I searched 14 crystals of 5 elements for a band gap of 3.681 eV, allowing 0.200 eV either way, calculating one candidate at a time with HSE06@PBE in GPAW. The geometries were relaxed with PBEsol in a separate step before I ran these calculations.

I already had the mean atomic mass of each candidate. The list follows.

| candidate | structure | mean atomic mass (u) |
|---|---|---|
| Mg3SiGe2P3N3 | P31m | 32 |
| ZnHgSnSe2S2 | C2 | 87 |
| BaSrTa2N2O4 | I-42m | 68 |
| La3Y3TaNbS14 | P1 | 64 |
| ZnCd3Te2SeS | Cm | 96 |
| Al2In6SbAsP6 | Cm | 70 |
| BaSrZn2S2O2 | Amm2 | 56 |
| AlGa3SbAsP2 | Aem2 | 62 |
| Li4H8Br3ClO4 | Pm | 19 |
| KNaTaNbO6 | R3m | 43 |
| BaCaHfSnO6 | F-43m | 57 |
| KBaNbSnO6 | F-43m | 48 |
| Ga5InSbAs2P3 | Pm | 69 |
| Cs2LiIrC6N6 | Fm-3m | 39 |

The choice of candidates follows earlier results for crystals of 5 elements: there, those whose mean atomic mass is higher mostly have a band gap that is smaller.

First I calculated ZnCd3Te2SeS and got 1.341 eV.

The result was below the target, so the next run was Al2In6SbAsP6, with its lower mean atomic mass of 70 u. It gave 1.248 eV.

Al2In6SbAsP6 did not follow the rule of thumb: its result moved away from the target. So the mean atomic mass is only part of the picture, and the search continued. Since the result was too low, the next candidate needed a lower mean atomic mass. I chose KNaTaNbO6, with 43 u, and got 4.043 eV.

The last two results place the target at a mean atomic mass of about 46 u on a straight line. Nearest among the remaining crystals is KBaNbSnO6 (48 u), which gave 5.134 eV.

The result for KBaNbSnO6 moved away from the target, against the rule of thumb, so the mean atomic mass is not all that counts here. I carried on with the search regardless. Since the result was too high, the next candidate needed a higher mean atomic mass. I chose La3Y3TaNbS14, with 64 u, and got 2.114 eV.

A linear estimate from the last two results points to a mean atomic mass of about 56 u. Among those left, BaSrZn2S2O2 with 56 u comes closest, and its result was 3.562 eV.

That matches the target of 3.681 eV within the tolerance, which makes this crystal the one sought. The search took six runs.